This entry determines the biaxial strain in the (11-20) plane at which the volume per atom of Cu5AuI6 (P3m1) reaches 27.353 Å³, within 0.050 Å³, using PBEsol calculations in GPAW. The data cover the settings -2, -1, 0, +1 and +2 % and no others.

Starting at +2 % yields 28.096 Å³. So far the result is too high, and stretching a crystal usually gives it more volume. The search therefore moves to +1 %, which gives 27.846 Å³. The last two runs, joined by a straight line, point to roughly −1.0 %. −1 % is the closest setting available and yields 27.375 Å³. The search is complete after three runs, since the result lies within the tolerance.